The target is a density of 4.02 g/cm³ for Sr3Al2Sn2 (Immm), within 0.02 g/cm³. We calculate with PBEsol in VASP 6.6.1 to locate the biaxial strain in the (001) plane that gives it. Runs are available at 0, +1.5, +3 and +4.5 % and at no other setting.

Our first run uses 0 % and returns 4.26 g/cm³. With the value too high, the study turns to the side that the physics favours, because stretching a crystal usually lowers its density. It runs +1.5 % and obtains 4.16 g/cm³. A straight line through the two latest points meets the target near +3.6 %. At +3 %, the closest available setting, we obtain 4.07 g/cm³. A straight line through the last two runs reaches the target at about +3.8 %. The nearest available setting, +4.5 %, gives 3.99 g/cm³. Between +3 % and +4.5 %, two adjacent settings, the result passes through 4.02 g/cm³. Neither setting comes within the tolerance, and the search ends here. +4.5 % lies closest with 3.99 g/cm³. A straight line through both results meets the target at about +3.9 %.